I went looking among 13 crystals that contain nitrogen for one with a density of 12.038 g/cm³ (tolerance 0.100 g/cm³), running UPET with PET-OMat-S+D3(BJ) on one candidate after another.

These are the candidates, each with its known mean atomic mass:

| candidate | structure | mean atomic mass (u) |
|---|---|---|
| MgSnN2 | P3m1 | 43 |
| Ga3B2P4N | R3m | 37 |
| AlB5P3N3 | C2 | 18 |
| LuN | rock salt | 94 |
| ScAlInN3 | Imm2 | 38 |
| SiGe5N8 | Cc | 36 |
| GaAl3N4 | P-43m | 26 |
| ScInN2 | P-4m2 | 47 |
| ZrTi2Zn3N6 | P31m | 39 |
| Y2Sc2InN5 | C2/m | 45 |
| Si2CN4 | Aea2 | 18 |
| Sc5InN6 | P4/mmm | 35 |
| Si3Ge3N8 | Pm | 30 |

The choice was guided by earlier results on crystals that contain nitrogen: those with a higher mean atomic mass mostly also have a higher density.

1. For MgSnN2, my first calculation, I got 5.042 g/cm³.
2. Too low. Next I took LuN, whose mean atomic mass is higher (94 u), and got 11.988 g/cm³.

So this one fits, and I did not need to look further.